Search over biaxial strain in the (111) plane for a target density in SrS (rock salt)

The aim here is to find the biaxial strain in the (111) plane at which the density of SrS (rock salt) reaches 3.80 g/cm³ within 0.01 g/cm³, using LDA calculations in ABINIT 10.8.3. Runs are available at 0, +1.5, +3 and +4.5 % and at no other settings, which means the setting in question can only be one of these.

The initial run is made at 0 % and gives 3.87 g/cm³.

It is known that stretching a crystal usually lowers its density. With the current value too high, this pointed the search toward +3 %, and the run there gave 3.74 g/cm³.

A linear estimate from the last two results places the target near +1.6 %. The closest setting available is +1.5 %, where the value is 3.80 g/cm³.

Since the value is within the tolerance, the search ends at this run, having used three runs in total.

The table below lists every run described above, in the order in which it was carried out.

```
strain (%)  density (g/cm³)
0                      3.87
3                      3.74
1.5                    3.80
```